Sought: a crystal among 8 crystals of space group P2_1/c with a band gap of 5.830 eV, to within 0.100 eV. Calculations use LDA in GPAW, one candidate after another. Before these calculations, all structures had been relaxed with PBE.

Already available for each candidate is its mean atomic mass, as follows.

| candidate | mean atomic mass (u) |
|---|---|
| PdTeSe | 104 |
| YNbO4 | 41 |
| Li2SO4 | 16 |
| SiGeO4 | 27 |
| RuAs4 | 80 |
| YTaO4 | 56 |
| RhSi | 65 |
| Co2SiGe | 55 |

Earlier results for crystals of space group P2_1/c link mean atomic mass and band gap: where the mean atomic mass is higher, the band gap is mostly smaller. This rule guides the search.

Calculated first, RuAs4 gives a band gap of 0.000 eV.

The result is too low. Next is Li2SO4, whose mean atomic mass is lower at 16 u, and it gives 5.851 eV.

This crystal meets the target within the tolerance, which ends the search.